We search 8 sheets that contain selenium for one with an electron affinity of 5.14 eV, within 0.05 eV, and calculate the electron affinity with PBE+D3 in SIESTA 5.4.2 for one candidate at a time. A relaxation with PBE+D3(BJ) provides the crystal structures for these calculations. Earlier calculations provide the band gap of each candidate, listed below.

| candidate | form | band gap (eV) |
|---|---|---|
| InSe | 2 layers | 1.18 |
| GaSe | single layer | 2.19 |
| Bi2Se3 | 3 layers | 0.44 |
| MgSbSe3 | 3 layers | 0.93 |
| Ga3In3Se4S2 | single layer | 1.86 |
| Bi5SbTe8Se | 2 layers | 0.55 |
| GeSnSe4 | single layer | 0.33 |
| Ga5In3Se8 | single layer | 1.87 |

For sheets that contain selenium, earlier results show that the electron affinity mostly falls as the band gap rises, with a larger band gap giving a smaller electron affinity. This steers the search. First we calculate Bi5SbTe8Se and obtain 4.36 eV. We are below the target and move to a smaller band gap: GeSnSe4, at 0.33 eV, yields 5.38 eV. A linear estimate from the last two results suggests a band gap of roughly 0.38 eV. The closest remaining candidate is Bi2Se3, with 0.44 eV, whose calculation yielded 5.12 eV. The result identifies this crystal as the one sought, which completes the search.